We want to find the pressure at which In2AsP (P-4m2) attains a maximum zone-centre phonon frequency without LO shift of 320 cm⁻¹, to within 1 cm⁻¹. This is done with a series of calculations using SevenNet-l3i5 in SevenNet. The calculations, however, can only be carried out at 0, 1, 2 and 4 GPa, and at no other settings.

Starting at 0 GPa, we obtain 310 cm⁻¹. The first run already used a setting at one end of the available range, and its value came out too low. Only settings on one side of it are therefore left to try, so the search moves on to 1 GPa, which gives 315 cm⁻¹. Drawing a straight line through the two latest results, we expect the target near 2.0 GPa. We therefore run at 2 GPa, the closest setting available, and obtain 320 cm⁻¹. Since this is within the tolerance, no further runs are needed, and the search ends after three runs.